**Target band gap search across films that contain zinc**

Which of 8 films that contain zinc reaches a band gap of 1.48 eV, within 0.04 eV? We compute candidates one by one using PBEsol in VASP.

Earlier calculations give the mean nearest-neighbour distance for each candidate, listed in the table below.

```
candidate          crystal structure   film  mean nearest-neighbour distance (Å)
KLiZnS2(100)                   I-4m2  5.9 Å                                 2.44
MgZn2O3(100)                  Cmc2_1  4.9 Å                                 1.89
ZnSnO3(001)                     C2/m  5.9 Å                                 1.93
ZnS(11-20)                  wurtzite  9.5 Å                                 2.28
MgZnHgTe3(11-20)                P3m1  6.7 Å                                 2.68
MgZn3Se2S2(11-20)               P3m1  7.8 Å                                 2.34
ZnCuPt2(110)                 Heusler  6.4 Å                                 2.57
ZnCdTeSe(11-20)                  R3m  8.6 Å                                 2.50
```

Among films that contain zinc, a larger mean nearest-neighbour distance mostly goes with a smaller band gap, according to earlier results. The search uses this to pick candidates.

We start with MgZn3Se2S2(11-20) and get 2.41 eV. Above target, so a larger mean nearest-neighbour distance is next: MgZnHgTe3(11-20) (2.68 Å) gives 1.50 eV. This is the crystal we want, and the search ends.